Which strain along [1-100] under uniaxial stress brings the band gap of MoTeSe (P-6m2) to 1.013 eV, within 0.010 eV? Calculations with HSE06 in VASP can answer this. Structural relaxation was carried out separately, with PBE+D3(BJ), prior to these calculations. Please keep in mind that only 0, +0.75, +1.5 and +2.25 % can be computed. Intermediate settings are not accessible.

At +0.75 %, the calculation gives 0.917 eV. Because the result is too low and the trend is not yet known, I ran a second calculation at +1.5 %. The result was 0.834 eV.

Linearly, the target would be reached at about −0.12 %. The nearest setting available is 0 %, and it yields 1.006 eV. This lies within the tolerance, so the search ends here.